To find the pressure that gives Fe2NiRu (P4/mmm) a maximum atomic spin moment of 2.293 μB (within 0.030 μB), we ran a series of PBE calculations in the unnamed plane-wave code. Keep in mind that the calculations are available at 0, 5, 10, 15 and 20 GPa and at no other settings.

A first calculation at 0 GPa returns 2.740 μB.

Starting from an extreme setting, the first result was too high. Settings on that side are exhausted by definition, so we move inward to 5 GPa. The result there is 2.369 μB.

The last step went the right way but not far enough. Going further, to 10 GPa, gives 2.277 μB.

This falls inside the tolerance, so no further runs are needed. In total the search took three runs.

For reference, interpolating between the runs puts exactly 2.293 μB at about 9.13 GPa.